A search for a given elastic constant C44 among crystals that contain niobium

Task: among 13 crystals that contain niobium, find one with an elastic constant C44 of 109 GPa, within 6 GPa. Each candidate is calculated separately with PET-OMat-S in UPET.

For each candidate, the formation energy was obtained in earlier calculations. The values are collected here.

| candidate | structure | formation energy (eV/atom) |
|---|---|---|
| NbAl2Co8W | P3m1 | -0.1602 |
| NbCr2MoN2 | P4mm | -0.4838 |
| Ta2Nb3WC3N3 | P31m | -0.6973 |
| TiNbAl2Co4 | P-4m2 | -0.2972 |
| NbZn2Fe | P4/mmm | -0.0013 |
| ZrNb2CN2 | P3m1 | -1.0337 |
| Nb5WMo4 | P4/mmm | -0.0784 |
| TaNb2 | cubic Laves | 0.1457 |
| TiNbSi | P-62m | -0.6924 |
| TaNbN2 | P4/mmm | -0.9050 |
| ZrNbN2 | P-3m1 | -1.1494 |
| Zr2NbCN2 | P-3m1 | -1.2535 |
| Hf2Nb3N5 | R-3m | -1.3006 |

Among crystals that contain niobium, earlier results show that a higher formation energy mostly goes with a lower elastic constant C44. We use this to choose the next candidate.

We start with NbZn2Fe. Its elastic constant C44 comes out as 95 GPa.

Too low. A lower formation energy is needed, so NbAl2Co8W (-0.1602 eV/atom) is next, giving 35 GPa.

For NbAl2Co8W, the value moved the wrong way. The formation energy alone does not decide the outcome, so we keep going. Since the result is too low, we pick a crystal with a lower formation energy, namely Ta2Nb3WC3N3 (-0.6973 eV/atom), and get 140 GPa.

From a linear estimate based on the last two results, the target lies near a formation energy of -0.5387 eV/atom. We take NbCr2MoN2 (-0.4838 eV/atom) and get 106 GPa.

This crystal matches the target of 109 GPa within the tolerance, so it is the one we were looking for.